Locating a crystal with a chosen bulk modulus among crystals of space group I-4m2 that contain arsenic

Among 12 crystals of space group I-4m2 that contain arsenic, we look for one with a bulk modulus of 49 GPa, within 1 GPa, calculating the bulk modulus with PET-OMAD-S in UPET 0.3.1 for one candidate at a time.

The following table collects the formation energy for each candidate, as obtained in earlier calculations.

<table>
<tr><th>candidate</th><th>formation energy (eV/atom)</th></tr>
<tr><td>Ga3AsP2</td><td>−0.37</td></tr>
<tr><td>Ga3Sb2As</td><td>−0.17</td></tr>
<tr><td>Al3Ga2In2As7</td><td>−0.32</td></tr>
<tr><td>Ga5SbAs4</td><td>−0.26</td></tr>
<tr><td>Al3Sb2As</td><td>−0.20</td></tr>
<tr><td>Ga2InSbAs2</td><td>−0.19</td></tr>
<tr><td>AlIn6As7</td><td>−0.22</td></tr>
<tr><td>Al3AsP2</td><td>−0.52</td></tr>
<tr><td>In3AsP2</td><td>−0.20</td></tr>
<tr><td>AlGa2As3</td><td>−0.35</td></tr>
<tr><td>Ga5SbAs2P2</td><td>−0.28</td></tr>
<tr><td>Ga2InSb2As</td><td>−0.13</td></tr>
</table>

We are guided by earlier results for crystals of space group I-4m2 that contain arsenic, in which a higher formation energy mostly came with a lower bulk modulus.

For Al3Ga2In2As7, the first candidate, we obtain 62 GPa. The result exceeds the target, which points to a higher formation energy. We therefore take Ga3Sb2As (−0.17 eV/atom) and obtain 53 GPa. Being above the target, this calls for a candidate with a higher formation energy. Ga2InSb2As, at −0.13 eV/atom, gives 49 GPa. This is within the tolerance of the target value, so this crystal is the one we were looking for, found after three runs.